Finding the thickness of a film with (10-10) faces that gives CdSe (wurtzite) a chosen electron affinity

Runs with PBEsol in GPAW 26.7.0 with local orbitals are used to find the thickness of a film with (10-10) faces that brings the electron affinity of CdSe (wurtzite) to 4.547 eV, within 0.050 eV. The choice is limited to 3.7, 7.5, 11.2 and 14.9 Å, since runs are possible only there.

The search starts at 14.9 Å, which gives 4.697 eV. At the first setting, which lies at one end of those available, the value is too high. It follows that the next candidate is 7.5 Å. This run gives 4.372 eV. The runs at 7.5 Å and 14.9 Å lie on either side of the target. At 11.2 Å, between them, the value is 4.570 eV. The search therefore ends, since the result is within the tolerance.

For reference, the runs are listed below in the order they were made.

<table>
<tr><th>thickness (Å)</th><th>electron affinity (eV)</th></tr>
<tr><td>14.9</td><td>4.697</td></tr>
<tr><td>7.5</td><td>4.372</td></tr>
<tr><td>11.2</td><td>4.570</td></tr>
</table>